Finding a target density among crystals that contain nitrogen

Which of 15 crystals that contain nitrogen has a density of 10.0 g/cm³, within 0.2 g/cm³? The density is calculated with PW91 in Quantum ESPRESSO, one candidate at a time.

For all candidates the mean atomic mass is known beforehand. The table below gives it.

```
candidate    structure  mean atomic mass (u)
NbN        zinc blende                 53.46
ZrN          rock salt                 52.62
Zr2WMoN4         P-6m2                 64.78
Zr4C3N           Pm-3m                 51.87
HfNbN             P3m1                 95.13
TiNb2N3          P-3m1                 45.95
InN          rock salt                 64.41
BN         zinc blende                 12.41
ZrNb2N3          P-3m1                 53.18
HfNb2CN2         P-3m1                 67.39
Hf4C3N           Pm-3m                 95.50
HfNb2N3          P-3m1                 67.72
VN             WC type                 32.47
ZrWN2            P-6m2                 75.77
InBN2             P3m1                 38.41
```

To choose among the candidates, we use what earlier results for crystals that contain nitrogen show: a higher mean atomic mass mostly comes with a higher density. For InN, the first candidate, the calculated density is 8.3 g/cm³. Because this is too low, we try HfNb2N3, which has a higher mean atomic mass (67.72 u), and obtain 10.1 g/cm³. This is close enough to 10.0 g/cm³, so this crystal is the answer to the search.